### Picking a crystal by transverse speed of sound among crystals of space group C2/m that contain carbon

Here's a search through 10 crystals of space group C2/m that contain carbon for a transverse speed of sound of 3.8 km/s (tolerance 0.1 km/s). Each transverse speed of sound is a PET-MAD-S 1.6 calculation in UPET, done one candidate at a time. The mean atomic mass is already known for every candidate:

| candidate | mean atomic mass (u) |
|---|---|
| TiTa3C2 | 102.46 |
| ZrTa3C2 | 109.68 |
| HfTa3C2 | 124.23 |
| Zr5C2N3 | 52.22 |
| Hf5NbC6 | 88.12 |
| TaNbC2 | 74.47 |
| Hf6C5 | 102.82 |
| HfNb2MoC4 | 63.54 |
| TiNbCN | 41.70 |
| Nb3CN2 | 53.12 |

For crystals of space group C2/m that contain carbon, earlier results suggest that those with a higher mean atomic mass mostly have a lower transverse speed of sound. That helps narrow down which candidate to try.

1. First up: Hf6C5, with a transverse speed of sound of 3.4 km/s.
2. That's too low, so next is a crystal with a lower mean atomic mass: Hf5NbC6, at 88.12 u. It gives 3.8 km/s.

This one meets the target of 3.8 km/s, so the search ends here after two runs.